Among 8 crystals of space group P4/mmm, the search is for a crystal with a formation energy of -2.721 eV/atom, allowing 0.090 eV/atom. Each candidate's formation energy is computed in turn with MACE-MPA-0 in MACE.

Earlier calculations provide the mean nearest-neighbour distance of each candidate, as listed below.

```
candidate,mean nearest-neighbour distance (Å)
BaTi2SnO6,2.15
Ca2RuSnO6,2.15
Sn2TeSe,3.11
LaInN2,2.53
Ba2Hf3PbO9,2.26
CdSnSe2,2.94
Ti2AlRu,2.70
Na2LiTlTe3,3.08
```

Previous results for crystals of space group P4/mmm reveal that the mean nearest-neighbour distance and the formation energy tend to rise together, those with a larger mean nearest-neighbour distance mostly having a higher formation energy. This helps to narrow the search.

1. Calculated first, Na2LiTlTe3 has a formation energy of -0.565 eV/atom.
2. Since the value is too high, the next candidate should have a smaller mean nearest-neighbour distance. LaInN2, with 2.53 Å, gives -0.434 eV/atom.
3. Here the rule of thumb fails: LaInN2 moves the result away from the target, showing that the mean nearest-neighbour distance does not tell the whole story. The search carries on. With the value above the target, BaTi2SnO6 is chosen for its smaller mean nearest-neighbour distance of 2.15 Å. Its result is -2.784 eV/atom.

With this value close to -2.721 eV/atom, the search has found its crystal after three runs.